The search covers 11 crystals that contain barium. Goal: a formation energy of -2.4914 eV/atom, within 0.0800 eV/atom. Each candidate is run separately with r2SCAN in VASP. Below, the mean nearest-neighbour distance of each candidate, taken from earlier calculations.

| candidate | mean nearest-neighbour distance (Å) |
|---|---|
| BaPtSn (P2_13) | 2.828 |
| Ba4Y2ScGaSe10 (Cm) | 2.780 |
| Ba3CdO4 (Amm2) | 2.470 |
| Ba2O3 (I4_1md) | 2.199 |
| Ba3P2S8 (P-3m1) | 2.290 |
| Ba2BiPO6 (Fm-3m) | 2.036 |
| BaCaZrHfO6 (I-4) | 2.187 |
| BaNaHfBiO6 (P4_2/mmc) | 2.232 |
| BaAg2Se2 (P-3m1) | 2.857 |
| Ba2NbFeO6 (P4/mmm) | 2.149 |
| Ba2TiMoO6 (Fm-3m) | 2.174 |

Earlier results for crystals that contain barium show that a larger mean nearest-neighbour distance mostly goes with a higher formation energy. This guides the choice.

1. A first run on Ba2TiMoO6 returns a formation energy of -3.0543 eV/atom.
2. To bring the value up, the next candidate has a larger mean nearest-neighbour distance: Ba3CdO4 (2.470 Å). It returns -2.3436 eV/atom.
3. Too high. A crystal with a smaller mean nearest-neighbour distance comes next: Ba3P2S8, at 2.290 Å. It gives -1.5076 eV/atom.
4. The result for Ba3P2S8 moved away from the target, against the rule of thumb. Mean nearest-neighbour distance is not all that counts. To bring the value down, the next candidate has a smaller mean nearest-neighbour distance: BaCaZrHfO6 (2.187 Å). It returns -3.6499 eV/atom.
5. Linear estimate from the last two results: a mean nearest-neighbour distance near 2.243 Å. Of the remaining candidates, BaNaHfBiO6, at 2.232 Å, comes nearest. Result: -2.4819 eV/atom.

The search ends here, after five runs. This crystal is the one sought.